## Dependence of the mean nearest-neighbour distance of HfSnSe2S2 (P3m1) on pressure

Calculations with LDA in GPAW 26.7.0 are used to find the pressure that gives HfSnSe2S2 (P3m1) a mean nearest-neighbour distance of 2.573 Å, with a tolerance of 0.001 Å. Runs are available at 0, 1, 2 and 4 GPa and at no intermediate or further settings.

A first run at 0 GPa results in 2.579 Å. So far the result is too high. From physics, pressure usually brings the atoms closer together. Accordingly, 2 GPa was run next, and it gave 2.567 Å. A straight line through the last two runs reaches the target at about 1.0 GPa. The nearest available setting is 1 GPa, which gives 2.573 Å. This is within the tolerance, so the search ends after three runs.